The target is an effective electron mass of 0.33 mₑ, within 0.01 mₑ. The candidates are 9 crystals of space group P4mm. Each is calculated in turn with PBEsol in the unnamed code.

Earlier calculations give the band gap of each candidate. The table lists these values.

```
candidate	band gap (eV)
TiSnPb2O6	2.23
MgHfO3	2.04
ZrSn2Pb3O9	1.87
KNbO3	1.57
Th2BrN2Cl	2.32
KLaTaBiO6	1.55
ZrSnO3	1.28
ZrHf2Pb3O9	2.14
SrHf2PbO6	3.10
```

We limit the rule to crystals of space group P4mm. For these, earlier results show that a larger band gap mostly means a larger effective electron mass. The next candidate is chosen accordingly.

The search begins with TiSnPb2O6. It gives 0.48 mₑ. The result lies above the target. So we move to a smaller band gap. KLaTaBiO6, with 1.55 eV, gives 0.45 mₑ. Too high. The next candidate needs a smaller band gap. We take ZrSnO3, at 1.28 eV. The result is 0.33 mₑ. This matches the target of 0.33 mₑ. The crystal sought is found after three runs.